Which of the 9 crystals that contain nitrogen reaches an elastic constant C11 of 358.15 GPa, within 10.00 GPa? We answer this by calculating candidates one at a time with PET-OMAD-S in UPET.

For each candidate, the volume per atom is known from previous calculations, as listed below.

<table>
<tr><th>candidate</th><th>structure</th><th>volume per atom (Å³)</th></tr>
<tr><td>Ta2NbCN2</td><td>P3m1</td><td>10.9</td></tr>
<tr><td>Ga2In2AsN3</td><td>R3m</td><td>16.0</td></tr>
<tr><td>CsW2N6</td><td>Fd-3m</td><td>16.9</td></tr>
<tr><td>YScN2</td><td>P3m1</td><td>15.1</td></tr>
<tr><td>TiWCN</td><td>R3m</td><td>9.9</td></tr>
<tr><td>TiMoN</td><td>R3m</td><td>11.9</td></tr>
<tr><td>Zr3Nb2N5</td><td>R-3m</td><td>11.2</td></tr>
<tr><td>HfTaN</td><td>P4/nmm</td><td>14.1</td></tr>
<tr><td>Ni2HN</td><td>P-4m2</td><td>8.0</td></tr>
</table>

Within crystals that contain nitrogen, earlier results link a larger volume per atom to a lower elastic constant C11 in most cases. This relation shapes the choice of candidates.

The first candidate is CsW2N6, and its elastic constant C11 comes out as 118.27 GPa. This falls short of the target. A candidate with a smaller volume per atom is needed, and Zr3Nb2N5, with a volume per atom of 11.2 Å³, gives 408.70 GPa. A straight line through the last two results puts the target at a volume per atom of about 12.2 Å³. Of the remaining candidates, TiMoN (11.9 Å³) comes nearest, and it gives 354.72 GPa. This crystal meets the target within the tolerance, so no further candidates were needed after three runs.